Among 11 crystals that contain tin, I look for one with a shear modulus of 137 GPa, within 5 GPa, calculating one candidate at a time with SevenNet-l3i5+D3(BJ) in SevenNet 0.13.0.

From earlier calculations, the candidates have the following values of mean nearest-neighbour distance.

| candidate | mean nearest-neighbour distance (Å) |
|---|---|
| MgSn3O4 (Pmm2) | 2.117 |
| SnC3O8 (C2) | 1.433 |
| Si2GeSnO8 (Cmm2) | 1.821 |
| Hf2SnS6 (C2/m) | 2.547 |
| Ge5SnN8 (R-3m) | 1.955 |
| ZrHfSn2O8 (C222) | 2.063 |
| Hf2SiSnO8 (Pc) | 1.927 |
| Hf2SiSnO8 (I-4m2) | 1.849 |
| Si3SnO8 (Pmm2) | 1.806 |
| SiGeSn2O8 (I-4) | 1.793 |
| PtSnS4 (P2/m) | 2.441 |

I let earlier results for crystals that contain tin guide the choice. In those, the shear modulus is mostly lower where the mean nearest-neighbour distance is larger. For Hf2SnS6, the first candidate, the shear modulus comes out at 26 GPa. The value is too low. Next is Si3SnO8, with a smaller mean nearest-neighbour distance of 1.806 Å, and it gives 139 GPa. Si3SnO8 comes out at 139 GPa, close enough to 137 GPa, after two runs.